At which uniaxial strain along z does HfN (rock salt) reach a volume per atom of 11.11 Å³, within 0.02 Å³? LDA calculations in the unnamed code answer this. Runs are possible only at -3, -2.5, -2, -1.5, -1, -0.5, 0, +0.5, +1, +1.5, +2, +2.5 and +3 %.

Start at 0 %, which gives 11.15 Å³. Because stretching a crystal usually gives it more volume, a value that is too high calls for -1.5 %. Result: 10.98 Å³. Drawing a straight line through the last two results gives roughly -0.35 %. The closest setting, -0.5 %, yields 11.10 Å³. The result is close enough to 11.11 Å³, so the search is complete after three runs.